## Finding the pressure that gives Zr2HfTiO8 (Pmm2) a target mean nearest-neighbour distance

We look for the pressure that brings the mean nearest-neighbour distance of Zr2HfTiO8 (Pmm2) to 2.1212 Å, with a tolerance of 0.0020 Å. Each run uses PBEsol in Quantum ESPRESSO. Only the settings 0, 3, 6 and 12 GPa are available for runs.

The first run, at 0 GPa, gives 2.1297 Å. The current value is too high. From physics we know that pressure usually brings the atoms closer together, so 6 GPa is the sensible next choice. It yields 2.1140 Å. The last two runs, joined by a straight line, suggest about 3.2 GPa. The closest available choice is 3 GPa, and it yields 2.1217 Å. This lies within the tolerance, so the search stops.

For reference, the table below repeats each run from this section in the order in which it was performed.

| pressure (GPa) | mean nearest-neighbour distance (Å) |
|---|---|
| 0 | 2.1297 |
| 6 | 2.1140 |
| 3 | 2.1217 |